Target: lattice parameter c of Mn3PtN (R-3m) equal to 6.541 Å within 0.005 Å, varying pressure. Method PBEsol, code VASP 6.6.1. There are no runs outside 0, 4, 8 and 16 GPa, so intermediate settings cannot be checked.

A first run at 8 GPa yields 6.505 Å.

The value so far is too low. Since pressure usually shortens the lattice parameters, the next setting to try is 0 GPa, which gives 6.554 Å.

A straight-line estimate through the last two runs gives about 2.1 GPa. Running the nearest setting, 4 GPa, yields 6.541 Å.

That is close enough to 6.541 Å to be within the tolerance, so no further runs are needed.